# The volume per atom of Ba4PdO6 (R-3c) as a function of biaxial strain in the (10-10) plane: locating the target

For Ba4PdO6 (R-3c), we are looking for the biaxial strain in the (10-10) plane that gives a volume per atom of 17.945 Å³ within 0.030 Å³. Each run is an r2SCAN calculation in VASP 6.6.1. For now, the set of settings we can run is limited to 0, +0.8, +1.6 and +2.4 %.

We started at 0 % and got 17.420 Å³.
So far the result is too low. Since stretching a crystal usually gives it more volume, we moved to +1.6 % next, and that gave 17.755 Å³.
The linear estimate from the two most recent runs is about +2.51 %, so we went to the nearest available setting, +2.4 %. That gives 17.928 Å³.
That is within the tolerance, so the search ends here after three runs.